We sought the pressure at which the mean nearest-neighbour distance of Al7CoCu4 (Cmm2) reaches 2.3126 Å within 0.0030 Å, using LDA calculations in CP2K 2026.2. Calculations are available only at the following settings: 0, 4, 8 and 16 GPa.

The first setting, 8 GPa, gives a value of 2.3454 Å. It is known that pressure usually brings the atoms closer together. As the value so far was too high, the search moved to 16 GPa, where the result was 2.3143 Å. This agrees with the target of 2.3126 Å within the tolerance, and the search ends after two runs.